For MgB2 (P6/mmm), the lattice parameter a depends on the pressure. Using PET-OMAD-S in UPET 0.3.1, we search for the pressure that gives 3.0480 Å, within 0.0020 Å. Consider only 0, 3, 6 and 9 GPa, since runs at any other setting are not possible here.

The first run, at 0 GPa, gives 3.0653 Å. The value so far is too high. Since pressure usually shortens the lattice parameters, the next setting is 6 GPa. It gives 3.0318 Å. The line through the two most recent results meets the target at roughly 3.1 GPa. Rounded to an available setting, this is 3 GPa, giving 3.0490 Å. This lies within the tolerance, and the search ends.